The aim is to find, among 12 crystals that contain sulfur, one with a minimum direct gap of 1.09 eV (tolerance 0.10 eV). Candidates are calculated one by one using G0W0@PBE in VASP. Structures were taken as relaxed with PBEsol prior to the calculations reported here.

The mean atomic mass of each candidate is already known and is listed below.

```
candidate	structure	mean atomic mass (u)
Zn3TeSeS	P3m1	72.5
TlBiS2	R-3m	119.4
CuCSN	P6_3mc	30.4
MgCdSeS	Pmm2	61.9
CuSbS2O8	Pm	31.5
HfTiS4	I-4	59.1
ZrS2	Fd-3m	51.8
BaS	P6_3/mmc	84.7
ZnHgS2	P-4m2	82.5
BaMgS2	R-3m	56.4
Na2S	antifluorite	26.0
BeS	wurtzite	20.5
```

The choice was guided by earlier results for crystals that contain sulfur: where the mean atomic mass is higher, the minimum direct gap is mostly smaller.

Starting with Na2S, the calculated minimum direct gap is 4.22 eV.

Too high. Moving to a higher mean atomic mass, the search takes Zn3TeSeS, at 72.5 u, which returns 1.24 eV.

On a linear estimate the target corresponds to a mean atomic mass of about 74.8 u. Among those left, ZnHgS2 lies closest with 82.5 u. Its result is 1.14 eV.

This crystal meets the target within the tolerance, and the search finished after three runs.